## Picking out one of the crystals of four elements by its formation energy

Here we search 11 crystals of four elements for one whose formation energy comes to -1.71 eV/atom within 0.06 eV/atom. Calculations with LDA in SIESTA are run for one candidate at a time. For each candidate, the mean nearest-neighbour distance is known from previous calculations. These values are collected here.

| candidate | structure | mean nearest-neighbour distance (Å) |
|---|---|---|
| Ga4Te2SeS | P3m1 | 2.48 |
| Al3Ga2AsN4 | Imm2 | 1.97 |
| BaNaNb2O6 | P4/mmm | 2.16 |
| ZrTaCN | R3m | 2.21 |
| Au8TeSe4S3 | P3m1 | 2.48 |
| NbMo3Se5S3 | Pm | 2.45 |
| CuAgPtSn | F-43m | 2.73 |
| ZrTiCN | R3m | 2.18 |
| VPt3Se7S | P3m1 | 2.49 |
| TiTaSiC | R3m | 2.26 |
| Cs2Sn2Br3Cl3 | Cm | 2.97 |

A useful guide here comes from earlier results for crystals of four elements. In these, a larger mean nearest-neighbour distance is mostly found together with a higher formation energy, and we chose candidates accordingly.

The calculation for NbMo3Se5S3, the first candidate, gives -0.90 eV/atom. That is too high. The next candidate should have a smaller mean nearest-neighbour distance, so we choose ZrTiCN, with 2.18 Å, and obtain -1.69 eV/atom. That matches the target of -1.71 eV/atom, and so this crystal is the one sought. The search took two runs in total.